The task was to find the share of Si replaced by Ge that brought the electronic permittivity of Si5SnN8 (Pm) to 5.49, within 0.04. Each run was a PBEsol calculation done in the unnamed plane-wave code. We restricted ourselves to 0, 40, 60, 80 and 100 %, because no calculations could be carried out at any other setting.

We started at 0 % and got 4.67. We had started at one end of the range, and the result there was already too low. Because no setting lay further out on that side, the search could only continue in the other direction. The next run used 60 % and returned 5.08. That step was in the right direction but too short, so we continued to 80 %. It gave 5.37. The last step went the right way but not far enough. We moved further, to 100 %, and got 5.50. That was close enough, and the search ended here. Interpolating between the runs, we estimated that exactly 5.49 would be reached at about 98.5 %.